The question is at which biaxial strain in the (001) plane the density of Zr2CuSb3 (P-4m2) reaches 7.484 g/cm³. A tolerance of 0.009 g/cm³ is allowed. Calculations with SevenNet-l3i5 in SevenNet 0.13.0 answer it. Only the following settings can be computed: -1, 0, +1 and +2 %.

A run at 0 % comes first. It returns 7.578 g/cm³. The value so far is too high. We know that stretching a crystal usually lowers its density. The next setting is therefore +1 %. It gives 7.513 g/cm³. The last step went the right way but not far enough. So the next run is at +2 %, further on. It gives 7.479 g/cm³. That lies within the tolerance. The search took three runs.